## Finding the pressure that gives WMoS4 (P-6m2) a chosen volume per atom

The goal is the pressure at which WMoS4 (P-6m2) has a volume per atom of 16.19 Å³, to within 0.01 Å³. Each run uses PET-OMAD-S+D3(BJ) in UPET 0.3.1. The available settings are 0, 0.5, 1 and 1.5 GPa. No others can be computed.

We start at 1.5 GPa and get 16.10 Å³. Current value: too low. Because pressure lowers the volume per atom, we move to 0.5 GPa. Result: 16.29 Å³. The linear estimate from the last two runs is about 1.03 GPa. We take 1 GPa, the nearest available, and obtain 16.19 Å³. That is within the tolerance, so no further run is needed. Total: three runs.